# Finding a crystal with a chosen band gap among crystals of three elements

In this example we had 12 crystals of three elements and wanted to find one with a band gap of 1.81 eV, within 0.10 eV. We calculated the band gap with mBJ in VASP, one candidate at a time. All structures had been relaxed with LDA before we ran the calculations described here. To guide the search, we used the mean atomic mass, which was already known for all candidates. The table below gives it.

| candidate | structure | mean atomic mass (u) |
|---|---|---|
| GeSn2N4 | P2_1/m | 52.30 |
| Zr5SiN8 | I-4 | 42.59 |
| TiHg2Se4 | I-4 | 109.28 |
| Si2GeN4 | P2_1/m | 26.40 |
| ScAlN2 | C2/m | 24.99 |
| HfSnN2 | Ima2 | 81.30 |
| MgSiO3 | C2/c | 20.08 |
| Li2MnO3 | C2/m | 19.47 |
| Na3LiS4 | P-3m1 | 25.52 |
| NaNO3 | R-3c | 17.00 |
| Cd3SeS2 | P3m1 | 80.05 |
| LiNbO3 | R3c | 29.57 |

Our choice was guided by earlier results for crystals of three elements. In those, a higher mean atomic mass had mostly come with a smaller band gap.

The search started with Li2MnO3. The calculation gave 3.65 eV.

Too high. We moved to a crystal with a higher mean atomic mass and chose GeSn2N4, at 52.30 u. Its result was 1.93 eV.

Since the value was too high, the next candidate needed a higher mean atomic mass. We took Cd3SeS2 (80.05 u), which gave 2.24 eV.

The calculation for Cd3SeS2 moved away from the target. This went against the rule of thumb, so the mean atomic mass did not tell the whole story. The search continued. We were above the target. Following the rule of thumb, we tried HfSnN2, whose mean atomic mass of 81.30 u is higher. The result was 1.89 eV.

Its result fell within the tolerance of the target, and we ended the search after four runs.